Which of these 10 crystals of space group C2/m comes to a formation energy of -2.93 eV/atom, within 0.10 eV/atom? Each is calculated in turn with PBEsol using VASP. For each candidate, the mean nearest-neighbour distance is already known from previous calculations:

| candidate | mean nearest-neighbour distance (Å) |
|---|---|
| Bi4PIO4 | 2.42 |
| W2As3 | 2.52 |
| Hf2Al2O7 | 1.81 |
| Ga3Ag2Sn | 2.85 |
| Zn4Ni3 | 2.36 |
| Ba2LaVO6 | 2.11 |
| Sc2Ga2InN5 | 2.16 |
| Ni2AsP | 2.29 |
| Hf2TaW2C5 | 2.19 |
| Cu2AgPt | 2.62 |

The choice of candidate follows a pattern seen earlier for crystals of space group C2/m. Where the mean nearest-neighbour distance is larger, the formation energy is mostly higher as well.

For Zn4Ni3, calculated first, the result is 0.01 eV/atom.

The last value is too high. A smaller mean nearest-neighbour distance points to Hf2Al2O7, at 1.81 Å, which gives -3.17 eV/atom.

The last value is too low. A larger mean nearest-neighbour distance points to Ba2LaVO6, at 2.11 Å, which gives -2.93 eV/atom.

Its value matches the target of -2.93 eV/atom within the tolerance, so this is the crystal the search looked for.